The target is a formation energy of -2.6603 eV/atom, within 0.1000 eV/atom, among 15 crystals that contain lanthanum. Each candidate is calculated separately with PBEsol in VASP. Earlier calculations supply the following values of volume per atom:

\begin{tabular}{lrr}
\hline
candidate & structure & volume per atom (Å³) \\
\hline
La2Ga4NiPd & Amm2 & 19.9 \\
NaLaO2 & I4\_1/amd & 16.1 \\
La2Lu2N3F3 & Pm & 15.4 \\
LaIr3Si2 & P6/mmm & 16.6 \\
LaPO4 & I4\_1/amd & 13.6 \\
La4SbP3 & Pm-3m & 28.5 \\
La2FeS2O2 & C2/m & 17.8 \\
La4InCuO8 & C2/m & 14.7 \\
La6AlSn & P4/mmm & 29.8 \\
La8Te3SO8 & P4/mmm & 21.0 \\
La2MgTiO6 & R-3 & 12.0 \\
La2AlCoO6 & P4/mmm & 10.7 \\
LaScAl4 & F-43m & 20.0 \\
La2TiBiO6 & R3 & 15.7 \\
KLaHfSnO6 & P4/mmm & 13.5 \\
\hline
\end{tabular}

In earlier results for crystals that contain lanthanum, volume per atom and formation energy mostly rise together, a larger volume per atom coming with a higher formation energy. The next candidate is chosen accordingly.

The search starts with LaIr3Si2: -0.9606 eV/atom. This is more than the target, which points toward a smaller volume per atom. La2AlCoO6, with 10.7 Å³, gives -2.8918 eV/atom. The last two results, joined by a straight line, suggest a volume per atom of about 11.4 Å³. Among the rest, La2MgTiO6 (12.0 Å³) is nearest. It gives -3.3878 eV/atom. Against the rule of thumb, La2MgTiO6 moved the result away from the target. The volume per atom alone does not decide, and the search continues. Since the result is too low, we choose a crystal with a larger volume per atom. This is La2TiBiO6, at 15.7 Å³. Its result is -2.8104 eV/atom. By a straight line through the last two points, the target lies at a volume per atom near 16.7 Å³. The closest candidate left, NaLaO2 at 16.1 Å³, yields -2.7472 eV/atom. After five runs, NaLaO2 reaches the target with -2.7472 eV/atom.